Find, among 13 crystals that contain iron, one with a net spin moment per atom of 2.0 μB within 0.1 μB. Each candidate is calculated in turn with r2SCAN in VASP 6.6.1. All crystal structures had first been relaxed with PBE.

From earlier calculations, the candidates have the following values of density of states near the Fermi level.

| candidate | DOS within 0.2 eV of the Fermi level (states/eV per atom) |
|---|---|
| Sc2MnFeO6 (Fm-3m) | 0.309 |
| FeNi3 (Cu3Au type) | 0.600 |
| Fe2SiGe (P2_1) | 0.768 |
| FeB (Pnma) | 0.568 |
| Fe5Co4Ni (P4/mmm) | 0.621 |
| FeO (NiAs type) | 0.670 |
| Fe5Ni (P-6m2) | 0.992 |
| Fe3Co2Ni (P-3m1) | 1.137 |
| Fe2Co3Cu3 (P4mm) | 0.644 |
| Fe4Co3Pt (Cmmm) | 0.714 |
| Cd2FeAgTe4 (Cm) | 0.343 |
| FeRu (CsCl type) | 1.098 |
| Fe3Ni5 (Pmm2) | 0.844 |

Earlier results for crystals that contain iron show that a higher density of states near the Fermi level mostly goes with a larger net spin moment per atom. This guides the choice.

Candidate 1 is Fe2SiGe, which gives 0.7 μB. Too low, so the next pick has a higher density of states near the Fermi level: Fe3Co2Ni, 1.137 states/eV per atom, giving 2.2 μB. The last two results, on a straight line, meet the target at a density of states near the Fermi level of about 1.088 states/eV per atom. Nearest among those left: FeRu, 1.098 states/eV per atom, giving 2.0 μB. The search ends here: this crystal is the one sought, after three runs.